### The lattice parameter a of crystals of the NiAs type and the search for a given value

The question was which of 14 crystals of the NiAs type has a lattice parameter a of 3.6820 Å, within 0.0600 Å. The lattice parameter a had to be calculated with LDA in VASP 6.6.1 for one candidate at a time.

The known values of mean atomic mass for the candidates are these:

```
candidate  mean atomic mass (u)
SmTe                      139.0
NbP                        61.9
CoBi                      134.0
AlSn                       72.8
TiSe                       63.4
MnBi                      132.0
AlAs                       51.0
HfP                       104.7
TiS                        40.0
TaS                       106.5
CoSe                       69.0
SbI                       124.3
TiO                        31.9
CoAg                       83.4
```

For crystals of the NiAs type, earlier results indicate that the lattice parameter a is mostly larger where the mean atomic mass is higher. The choice of candidates followed this. The first candidate was TiO, for which the lattice parameter a came out as 2.7981 Å. Since this falls short of the target, I turned to a crystal with a higher mean atomic mass, namely HfP (104.7 u), and obtained 3.5796 Å. On a straight line through the two latest results, the target corresponds to a mean atomic mass of about 114.2 u. Among the remaining crystals, TaS is closest at 106.5 u. It gave 3.2103 Å. Against the rule of thumb, TaS took the value away from the target, which shows that the mean atomic mass is not all that counts. The search continued from there. As the value was too low, I moved to SmTe, whose mean atomic mass of 139.0 u is higher. It gave 4.3928 Å. From a linear estimate through the last two results, a mean atomic mass of about 119.5 u would be needed. The nearest candidate left was SbI, at 124.3 u, giving 3.6473 Å. This is the crystal sought. The search took five runs in total.